At which pressure does the density of In2SbAs (P-6m2) reach 7.21 g/cm³, within 0.02 g/cm³? Calculations with PBEsol in VASP are used to find out. The available settings are limited to 0, 1, 2, 3 and 4 GPa.

Run one is at 0 GPa and comes out at 6.99 g/cm³.

The current value is too low. It is known that pressure raises the density, so 2 GPa is the sensible next setting. It gives 7.21 g/cm³. Close enough to 7.21 g/cm³, so no further runs are needed.